The question is at which strain along [001] under uniaxial stress the volume per atom of NiCuPd2Sn4 (C2/m) reaches 18.504 Å³, within 0.009 Å³. I approached it with PBEsol calculations in the unnamed plane-wave code. Please keep in mind that only -2.4, -1.2, 0, +1.2 and +2.4 % can be computed. Intermediate settings are not accessible.

At −1.2 %, the calculation gives 18.550 Å³. At this point the result is too high. It is known that stretching a crystal usually gives it more volume, so the search moves to −2.4 %. This gives 18.506 Å³. This agrees with 18.504 Å³ within the tolerance, so no further runs are needed.